### The elastic constant C11 across crystals of space group P-3m1: a search for a set value

The task is to find which of 9 crystals of space group P-3m1 has an elastic constant C11 of 323.2 GPa, within 20.0 GPa. The elastic constant C11 is calculated for one candidate at a time with PET-OMat-S in UPET. The candidates and their mean nearest-neighbour distance, known from earlier calculations, are as follows.

| candidate | mean nearest-neighbour distance (Å) |
|---|---|
| NiMoP2 | 2.338 |
| CoRu4 | 2.597 |
| MgPb2Te2Se | 3.061 |
| TiMo2N3 | 2.157 |
| CrNiAs2 | 2.456 |
| Hf2V | 2.822 |
| Ta4V6SiSn | 2.612 |
| KAgCl2 | 2.921 |
| YbAl2Sb2 | 2.873 |

Within crystals of space group P-3m1, earlier results associate a larger mean nearest-neighbour distance mostly with a lower elastic constant C11, which guides the choice.

For the first candidate, MgPb2Te2Se, the elastic constant C11 comes out as 67.0 GPa.

As the result lies below the target, CoRu4 is chosen next for its smaller mean nearest-neighbour distance of 2.597 Å. It yields 492.3 GPa.

Joining the two latest results by a straight line gives a mean nearest-neighbour distance of roughly 2.781 Å for the target. Among those left, Hf2V, with 2.822 Å, lies nearest. Its result is 160.2 GPa.

A linear estimate from the last two results puts the target near a mean nearest-neighbour distance of 2.712 Å. The nearest remaining candidate is Ta4V6SiSn (2.612 Å), which yields 259.3 GPa.

The mean nearest-neighbour distance of the wanted crystal is expected to lie between 2.597 Å and 2.612 Å, according to the results to date and the rule that guided the search. No untried candidate falls within these bounds, so the search ends here. The closest value, 259.3 GPa, was obtained for Ta4V6SiSn.